### Finding the thickness of a film with (11-20) faces that gives ZnTe (wurtzite) a chosen ionisation energy

The question here is at which thickness of a film with (11-20) faces the ionisation energy of ZnTe (wurtzite) reaches 5.209 eV, to within 0.010 eV. We answer it with PBEsol calculations in Quantum ESPRESSO. Only a fixed set of settings is available for the runs, namely 6.4, 8.6, 10.7 and 12.8 Å.

We begin at 8.6 Å and obtain 5.352 eV.

The value is above the target. With only one point we cannot yet say in which direction to move, so we try 10.7 Å next and get 5.272 eV.

That was a step the right way, yet too small. The next run is further on, at 12.8 Å, and it yields 5.212 eV.

That is close enough to the target of 5.209 eV, and no further runs were needed. In total the search took three runs.